There are 9 crystals that contain beryllium to choose from. We look for one with a density of states near the Fermi level of 0.230 states/eV per atom, within 0.010 states/eV per atom. The density of states near the Fermi level is calculated with WC in FLEUR MaX-R8.1, one candidate at a time. These calculations start from structures relaxed with PBEsol.

Each candidate comes with a known mean atomic mass. Here are the values.

| candidate | structure | mean atomic mass (u) |
|---|---|---|
| BeTe | rock salt | 68.31 |
| BeFeNiSi | F-43m | 37.91 |
| BeTe | NiAs type | 68.31 |
| BeAu | CsCl type | 102.99 |
| BeNi | CsCl type | 33.85 |
| BeReN2 | P6_3/mmc | 55.81 |
| MnBeN2 | P6_3/mmc | 22.99 |
| BePd | CsCl type | 57.72 |
| BeCo2Si | Heusler | 38.74 |

Earlier data on crystals that contain beryllium help here. In these, the density of states near the Fermi level is mostly lower where the mean atomic mass is higher. This tells us which candidate to try. The first candidate is MnBeN2. Its density of states near the Fermi level comes out as 0.362 states/eV per atom. The last result is too high. We therefore try BeReN2, whose mean atomic mass of 55.81 u is higher. This gives 0.508 states/eV per atom. Here the rule of thumb does not hold. The result for BeReN2 went the wrong way. The mean atomic mass is not the only thing that counts. We try further candidates. We are above the target. Next is BeTe (rock salt), with a higher mean atomic mass of 68.31 u. Its result is 0.296 states/eV per atom. This is too high. So we pick a crystal with a higher mean atomic mass: BeAu, with 102.99 u. It gives 0.233 states/eV per atom. The result is close enough to the target. This crystal is the answer.